Using VASP 6.6.1 at the r2SCAN level, we search for the share of Hf replaced by Zr that brings the lattice parameter a of Hf4CN3 (Cmmm) to 6.4341 Å within 0.0020 Å. Runs are available at 0, 6.25, 12.5 and 25 % and at no intermediate values.

Starting from 0 %, the result is 6.4263 Å.

With the first run at an extreme setting falling short of the target, the search continues only toward the remaining side. At 12.5 %, the value is 6.4418 Å.

Next comes 6.25 %, the setting closest to the linear estimate of about 6.3 %. It gives 6.4342 Å.

Agreement with the target of 6.4341 Å is within the tolerance, which concludes the search after three runs.